Setting the lattice parameter c of Ga2In4Sb3As3 (Amm2) by way of the pressure

At which pressure does the lattice parameter c of Ga2In4Sb3As3 (Amm2) reach 5.994 Å, within 0.020 Å? Calculations with PBE+D4 in CP2K should answer this. Calculations can be done at 0, 1.5, 3, 4.5 and 6 GPa and at no other setting.

The first run, at 0 GPa, gives 6.309 Å. The value so far is too high. Since pressure usually shortens the lattice parameters, the next setting to try is 3 GPa. It gives 6.127 Å. Drawing a straight line through the last two results gives roughly 5.2 GPa. The nearest setting we can use is 4.5 GPa, and it gives 6.076 Å. The linear estimate from the last two runs is about 6.9 GPa. The closest available setting is 6 GPa, and it gives 6.007 Å. Close enough to the target of 5.994 Å. The search ends after four runs.